This search determines the pressure that brings the density of CaSn2PbO6 (P4/mmm) to 7.35 g/cm³, within 0.03 g/cm³. Calculations use PBE and are performed in VASP. Runs are available only at the following settings: 0, 4, 8, 12 and 16 GPa.

Starting at 4 GPa, the result is 7.20 g/cm³. As pressure raises the density, a value that is too low indicates on which side to continue. The next run uses 12 GPa and yields 7.52 g/cm³.

A straight line through the last two runs reaches the target at about 7.7 GPa. The nearest available setting is 8 GPa, which gives 7.37 g/cm³. This meets the target within the tolerance, which concludes the search.